Objective: one of 9 crystals that contain aluminium with a band gap of 2.891 eV, to within 0.100 eV. Method: AM05 in SIESTA, one candidate per run. The calculations used structures relaxed at the PBEsol level. Known values of mean atomic mass for all candidates are as follows.

| candidate | structure | mean atomic mass (u) |
|---|---|---|
| AlInO3 | R3c | 37.96 |
| ScAl2N3 | P3m1 | 23.49 |
| AlAuO2 | R-3m | 63.99 |
| AlGa3In2N6 | P3m1 | 45.82 |
| TiAl2 | Cmcm | 33.94 |
| Al3In2N5 | R-3m | 38.06 |
| AlFe3Ni3Sb | Amm2 | 61.54 |
| AlWN2 | P3m1 | 59.71 |
| AlGaSe3 | R-3c | 66.72 |

Candidates are ordered using a trend found earlier for crystals that contain aluminium, in which a higher mean atomic mass mostly goes with a smaller band gap.

The search starts with TiAl2: 0.000 eV. The last value lies below the target. Moving to a lower mean atomic mass, ScAl2N3 (23.49 u) is calculated, and 2.960 eV is obtained. The crystal therefore matches the target of 2.891 eV within tolerance, after two runs.